Exercise: at which share of I replaced by F does the lattice parameter a of NaI (rock salt) reach 5.376 Å, within 0.090 Å? We answer this with calculations using PBEsol in VASP. The runs can be done at 0, 25, 50, 75 and 100 %. No other settings are possible.

Start with 50 %. The calculation returns 5.871 Å. The value exceeds the target. A second point is needed to see the trend. At 100 % we get 4.628 Å.

A straight line through the last two runs reaches the target at about 70 %. The nearest setting available is 75 %. It gives 5.410 Å. This meets the target of 5.376 Å within the tolerance. The search took three runs.